### Pressure as a means to set the lattice parameter c of MgTiO3 (R-3)

The question is at which pressure the lattice parameter c of MgTiO3 (R-3) reaches 13.60 Å, within 0.01 Å. Calculations with PBEsol in VASP answer it. Runs are available only at 0, 2.5, 5 and 7.5 GPa.

Starting at 0 GPa, the value is 13.85 Å. The next run uses 5 GPa and gives 13.68 Å. This choice follows from the last result, which was too high, and from the fact that pressure usually shortens the lattice parameters. A linear estimate from the last two runs puts the target near 7.4 GPa. The closest available setting is 7.5 GPa, which gives 13.60 Å. That is within the tolerance, so no further run is needed.